**On the share of Zr replaced by V needed for a given lattice parameter a in ZrN (rock salt)**

Calculations with MACE-MPA-0 in MACE 0.3.16 are used to find at which share of Zr replaced by V the lattice parameter a of ZrN (rock salt) comes to 4.5884 Å, within 0.0020 Å. Runs could be performed at 0, 3.7, 6.25 and 12.5 % and at no other settings.

The first run, at 0 %, gives 4.6096 Å. With the first run placed at the extreme end of the range and its result too high, the search could only move in one direction. 3.7 % was therefore tried next, giving 4.5973 Å.

The last two runs, joined by a straight line, point to about 6.4 %. The closest available setting, 6.25 %, gives 4.5894 Å. Since this is within the tolerance of the target value, the search was complete after three runs.

The runs described above are collected in the table below, in the order in which they were carried out.

| share replaced (%) | a (Å) |
|---|---|
| 0 | 4.6096 |
| 3.7 | 4.5973 |
| 6.25 | 4.5894 |